**Finding the pressure at which PtRuS4 (Cmmm) reaches a target density**

To find the pressure that brings the density of PtRuS4 (Cmmm) to 6.931 g/cm³ (tolerance 0.030 g/cm³), we ran a series of PBEsol calculations in VASP 6.6.1. Within this study, runs can be made at 0, 3, 6 and 9 GPa and at no other setting.

We started at 9 GPa, which gives 7.095 g/cm³. At this stage the result was too high. It is known that pressure raises the density, so 3 GPa was chosen next, giving 6.849 g/cm³.

The linear estimate from the last two runs is about 5.0 GPa. Choosing the nearest setting, 6 GPa, gives 6.976 g/cm³. Neither 3 GPa nor 6 GPa, which are neighbouring settings, gives a result within the tolerance, although the target of 6.931 g/cm³ lies between their values. The closest result is that of 6 GPa, namely 6.976 g/cm³. A linear estimate between the two points gives about 4.9 GPa.